For AlGaSbAs (P3m1), we look for the biaxial strain in the (0001) plane that brings the density to 4.50 g/cm³, within 0.02 g/cm³. Each run uses optB88-vdW in CP2K. Here the calculations cover -2, -1, 0, +1 and +2 % and no other settings.

Running first at 0 %, we get 4.53 g/cm³. Right now we are too high. Here the physics helps: stretching a crystal usually lowers its density. That points us to +2 %, which gives 4.38 g/cm³. With the target trapped between 0 % and +2 %, we run +1 % next, which gives 4.45 g/cm³. The results for the neighbouring settings 0 % and +1 % straddle 4.50 g/cm³, but neither comes within the tolerance. 0 % is the closer of the two and gives 4.53 g/cm³. Joining the two results with a straight line, we reach 4.50 g/cm³ at about +0.4 %.

This table collects the runs described above, in the order we did them.

| strain (%) | density (g/cm³) |
|---|---|
| 0 | 4.53 |
| 2 | 4.38 |
| 1 | 4.45 |